## Which of the crystals of space group R-3m comes closest to a target effective hole mass?

Which of 12 crystals of space group R-3m has an effective hole mass of 0.56 mₑ, within 0.04 mₑ? The effective hole mass is calculated with HSE06 in the unnamed plane-wave code, one candidate at a time. For each candidate, the minimum direct gap is available from earlier calculations, as listed here.

```
candidate  minimum direct gap (eV)
LiScO2                       5.418
Sc4GaN5                      2.467
LaCuO2                       3.969
MgSn3C4N8                    2.744
ScAgO2                       4.164
Ga4C3                        2.131
ScAuO2                       2.952
Al4GaN5                      5.735
Ca2AuBrO2                    4.072
KInSe2                       2.176
ScSiO                        1.513
CuBiO2                       2.993
```

Earlier calculations on crystals of space group R-3m show that the effective hole mass mostly increases with the minimum direct gap. This rule, which we apply only to crystals of space group R-3m, guides the choice.

The first candidate is Sc4GaN5, and its effective hole mass comes out as 0.64 mₑ.

The result is above the target. The next candidate should have a smaller minimum direct gap, so we take KInSe2 (2.176 eV) and obtain 0.54 mₑ.

The result fits the target of 0.56 mₑ, so this is the crystal we wanted. In all, the search took two runs.